The search covers 12 crystals of space group Immm. Target: a net spin moment per atom of 0.35 μB, within 0.02 μB. Each candidate is calculated in turn, with r2SCAN in VASP.

The table lists the mean nearest-neighbour distance for each candidate. The values come from earlier calculations.

| candidate | mean nearest-neighbour distance (Å) |
|---|---|
| Al2Os | 2.5724 |
| Nb3VO8 | 2.0002 |
| RuSi3O8 | 1.7902 |
| Sr3Mn2O5 | 2.1347 |
| CrGe2S3 | 2.5846 |
| NbVSn2O8 | 1.9951 |
| Ti3VO8 | 1.9361 |
| CrGe2Se3 | 2.7128 |
| Sr3Ni2O5 | 2.0996 |
| Fe2MoB4 | 1.9504 |
| Ir3WO8 | 1.9646 |
| Hf3V2N5 | 2.1993 |

Earlier results for crystals of space group Immm show a trend. Those with a larger mean nearest-neighbour distance mostly have a larger net spin moment per atom. This guides the choice.

The first candidate is NbVSn2O8. Its net spin moment per atom comes out at 0.17 μB. The result is too low. Next is Sr3Mn2O5, with a larger mean nearest-neighbour distance (2.1347 Å). It gives 0.69 μB. By a linear estimate, the target lies near a mean nearest-neighbour distance of 2.0434 Å. The next candidate is Nb3VO8 (2.0002 Å), the closest left. It gives 0.33 μB. The result matches 0.35 μB. This crystal is the answer.